Selection from crystals that contain titanium by density of states near the Fermi level

Which of 13 crystals that contain titanium has a density of states near the Fermi level of 1.053 states/eV per atom, within 0.030 states/eV per atom? To answer this, the density of states near the Fermi level was calculated for one candidate at a time with PBEsol in GPAW. Listed below is the mean nearest-neighbour distance for each candidate, as known from earlier calculations.

| candidate | mean nearest-neighbour distance (Å) |
|---|---|
| TiTa2VB4 (P2/m) | 2.21 |
| TiZn3 (Cu3Au type) | 2.73 |
| TiNbPb2O6 (Amm2) | 2.08 |
| TiVN2 (Pmm2) | 2.07 |
| Ti5Ir3 (P4/mmm) | 2.67 |
| TiAs (zinc blende) | 2.46 |
| Ti2PdPt (Pmm2) | 2.72 |
| Ti2CO (R-3m) | 2.11 |
| Ti3AlCu4 (Im-3m) | 2.61 |
| Ti5Cu3 (P4/mmm) | 2.67 |
| TiTaSi2Ge2 (C2) | 2.58 |
| YTiGe (P4/nmm) | 2.80 |
| Li2TiTa (Pmm2) | 2.70 |

Among crystals that contain titanium, a larger mean nearest-neighbour distance has mostly gone with a higher density of states near the Fermi level in earlier results, and the choice of candidates follows this trend.

For TiTa2VB4, the first candidate, the result is 0.274 states/eV per atom. Since the value falls short, a candidate with a larger mean nearest-neighbour distance comes next. That is YTiGe (2.80 Å), which gives 1.062 states/eV per atom. The search thus ends with this crystal, which meets the target within the tolerance.